Search for a target elastic constant C12 among crystals of space group P4/mmm

Among 11 crystals of space group P4/mmm, we searched for one with an elastic constant C12 of 147.8 GPa to within 2.0 GPa. Each candidate was calculated in turn with PBE as implemented in the unnamed plane-wave code. Previous calculations give the mean nearest-neighbour distance of all candidates. They are summarised in the table that follows.

<table>
<tr><th>candidate</th><th>mean nearest-neighbour distance (Å)</th></tr>
<tr><td>K2CaIN</td><td>2.8360</td></tr>
<tr><td>Ba2GaSbO6</td><td>2.1660</td></tr>
<tr><td>Li2ZnSeO</td><td>2.1627</td></tr>
<tr><td>Ba2ZrPbO6</td><td>2.2963</td></tr>
<tr><td>GaPb2SbO6</td><td>2.1328</td></tr>
<tr><td>HfAl2SnO6</td><td>1.9962</td></tr>
<tr><td>LiLaTi2O6</td><td>2.0897</td></tr>
<tr><td>CaHf2PbO6</td><td>2.2384</td></tr>
<tr><td>Ba2TiPbO6</td><td>2.1995</td></tr>
<tr><td>Ba2HfPbO6</td><td>2.2880</td></tr>
<tr><td>BaSnTeO2</td><td>2.5520</td></tr>
</table>

Earlier results for crystals of space group P4/mmm show that those with a larger mean nearest-neighbour distance mostly have a lower elastic constant C12. This trend guides the choice of candidates.

Ba2HfPbO6 was calculated first and gave an elastic constant C12 of 68.1 GPa.

With the result below the target, we turned to HfAl2SnO6, whose mean nearest-neighbour distance of 1.9962 Å is smaller. It yielded 146.7 GPa.

It is therefore the crystal that was looked for. The search required two runs.